This section searches 10 films with (11-20) faces that contain nitrogen for a minimum direct gap of 1.36 eV ± 0.06 eV. Calculations use r2SCAN in the unnamed code, one candidate at a time.

The mean nearest-neighbour distance of each candidate is known from earlier calculations:

\begin{tabular}{lrrr}
\hline
candidate & crystal structure & film & mean nearest-neighbour distance (Å) \\
\hline
ZnGeN2(11-20) & R3m & 8.1 Å & 1.84 \\
Ga2PN(11-20) & P3m1 & 7.0 Å & 2.00 \\
Al2InN3(11-20) & P3m1 & 9.8 Å & 1.89 \\
AlBPN(11-20) & P3m1 & 7.9 Å & 1.71 \\
YAl6In2N9(11-20) & – & 10 Å, Y at the surface & 1.90 \\
Sc3AlN4(11-20) & R-3m & 6.2 Å & 1.99 \\
ZrZnN2(11-20) & P3m1 & 8.2 Å & 1.97 \\
Ga2In2AsPN2(11-20) & – & 7 Å, P at the surface & 2.15 \\
Y2GaInN4(11-20) & R-3m & 8.4 Å & 2.13 \\
YScInN3(11-20) & P3m1 & 6.7 Å & 2.14 \\
\hline
\end{tabular}

Earlier results for films with (11-20) faces that contain nitrogen show that those with a larger mean nearest-neighbour distance mostly have a smaller minimum direct gap. This guides the choice of candidates.

1. For Sc3AlN4(11-20), the first candidate, the calculation gives 1.87 eV.
2. This is too high, so a crystal with a larger mean nearest-neighbour distance is next: Y2GaInN4(11-20), with 2.13 Å. It gives 1.13 eV.
3. Too low. Next candidate with a smaller mean nearest-neighbour distance: Ga2PN(11-20) (2.00 Å), result 1.39 eV.

Search complete: this crystal meets 1.36 eV.